# Screening crystals that contain arsenic for a specified mean nearest-neighbour distance

Find, among 14 crystals that contain arsenic, one with a mean nearest-neighbour distance of 2.578 Å within 0.020 Å. Each candidate is calculated in turn with SCAN in VASP.

Each candidate's mean atomic mass is available from the start:

| candidate | mean atomic mass (u) |
|---|---|
| Ga2In2As3P (P3m1) | 78.10 |
| GaIn3As3N (Pm) | 81.62 |
| AlInSbAs (Pmm2) | 84.62 |
| NbPbAsO6 (P312) | 52.34 |
| Ag3AsSe3 (R3c) | 90.78 |
| InAsS2 (P-6m2) | 63.47 |
| Ga4As3N (P-43m) | 64.71 |
| AlSbAsN (P3m1) | 59.42 |
| Ga3AlAs4 (Pm-3m) | 66.98 |
| Ga2BSbAs2 (P3m1) | 70.31 |
| InAs (P4/mmm) | 94.87 |
| SiSnAs2 (I-42d) | 74.16 |
| Al4SbAs2P (Pm) | 51.31 |
| SbAs (R3m) | 98.34 |

Earlier results for crystals that contain arsenic show mean atomic mass and mean nearest-neighbour distance mostly rising together: a higher mean atomic mass, a larger mean nearest-neighbour distance. The next candidate is chosen accordingly. Candidate 1 is Al4SbAs2P, which gives 2.446 Å. The result is below the target, so we move to a higher mean atomic mass and take AlSbAsN, at 59.42 u. Result: 2.142 Å. With AlSbAsN, the result departs from the target despite the rule of thumb. Mean atomic mass is therefore not everything, and we proceed. To bring the value up, we choose a higher mean atomic mass. AlInSbAs has 84.62 u and gives 2.583 Å. Its value matches 2.578 Å within the tolerance, so this is the crystal looked for.